**Tuning the band gap of ScAlGaN3 (P3m1) through the shear strain between [0001] and [11-20]**

At which shear strain between [0001] and [11-20] does the band gap of ScAlGaN3 (P3m1) come to 2.373 eV, within 0.009 eV? This is determined here by calculations with G0W0@PBE, carried out in VASP 6.6.1. Before these calculations, all structures were relaxed with PBEsol. Runs can be performed at 0, +1.8, +3.6 and +5.4 %, and at no settings in between.

The first run, at 0 %, gives 2.546 eV. The opening run sat at one end of the available settings, and the value it produced was too high. The remaining candidates all lie on one side, so +3.6 % comes next. Its result is 2.428 eV. A straight line through the last two runs reaches the target at about +5.3 %. The nearest available setting is +5.4 %, which gives 2.371 eV. This is within the tolerance of the target, so the search ends here.